### Screening crystals that contain cadmium for a target shear modulus

The goal is a shear modulus of 42.6 GPa, within 1.0 GPa, among 11 crystals that contain cadmium. The candidates are calculated one by one with MACE-MPA-0 in MACE 0.3.16. We start from the mean nearest-neighbour distance of each candidate, which earlier calculations provide, as shown in the following table.

| candidate | structure | mean nearest-neighbour distance (Å) |
|---|---|---|
| ZrCdB2O6 | R-3 | 1.56 |
| HfCdAs2O8 | I-4m2 | 1.81 |
| Ga2CdO4 | R3m | 1.97 |
| CsCdBr3 | cubic perovskite | 3.06 |
| Mg2CdHg3O6 | R3 | 2.10 |
| ZnCdGe2O6 | R3 | 1.95 |
| ZrCdCu2 | Heusler | 2.78 |
| Ba2CdO3 | Pnma | 2.45 |
| CaBe6CdS8 | P-42m | 2.22 |
| EuCd2SbAs | P3m1 | 2.90 |
| MgCdO2 | Pm | 2.04 |

Earlier results for crystals that contain cadmium show that those with a larger mean nearest-neighbour distance mostly have a lower shear modulus, and this guides which candidate to try next.

Starting with EuCd2SbAs, the shear modulus is 17.9 GPa. Because the result is too low, we choose Mg2CdHg3O6 next, whose mean nearest-neighbour distance of 2.10 Å is smaller. Its value is 18.2 GPa. Below target. A candidate with a smaller mean nearest-neighbour distance is taken: HfCdAs2O8, mean nearest-neighbour distance = 1.81 Å, giving 49.2 GPa. From a straight line through the previous two points, the target should correspond to a mean nearest-neighbour distance near 1.87 Å. ZnCdGe2O6, with 1.95 Å, is the closest candidate left and comes out at 42.8 GPa. This crystal therefore fulfils the search, which ends after four runs.